Among 14 crystals that contain tungsten, the one sought has a density of states near the Fermi level of 1.283 states/eV per atom, allowing 0.040 states/eV per atom. Its density of states near the Fermi level is obtained candidate by candidate with optB88-vdW in SIESTA. Structural relaxation preceded these calculations and was done with r2SCAN.

The table lists the candidates with their known mean atomic masses.

| candidate | mean atomic mass (u) |
|---|---|
| AlWMo (I4mm) | 102.3 |
| VWN2 (Pmma) | 65.7 |
| Pd3Rh5W (Imm2) | 113.1 |
| AlCuW (Imma) | 91.5 |
| AuW (CsCl type) | 190.4 |
| ZrWSi2 (P-6m2) | 82.8 |
| ZrWGe2 (P-6m2) | 105.1 |
| WB (I4_1/amd) | 97.3 |
| HfTiWSi6 (P2) | 64.3 |
| Ta2NbW2C5 (C2/m) | 88.3 |
| Ti4W5 (P-3m1) | 123.4 |
| Ti5Ru4W (P4/mmm) | 82.7 |
| TiNbWSi6 (P2) | 54.8 |
| ZrWC2 (P-6m2) | 74.8 |

Earlier results for crystals that contain tungsten show that those with a higher mean atomic mass mostly have a higher density of states near the Fermi level. This guides the choice among the candidates.

Starting with TiNbWSi6 gives 0.345 states/eV per atom.

The value is below the target. A candidate with a higher mean atomic mass, Ti4W5 at 123.4 u, gives 1.267 states/eV per atom.

Here the crystal that was looked for is found, and no further candidates are needed.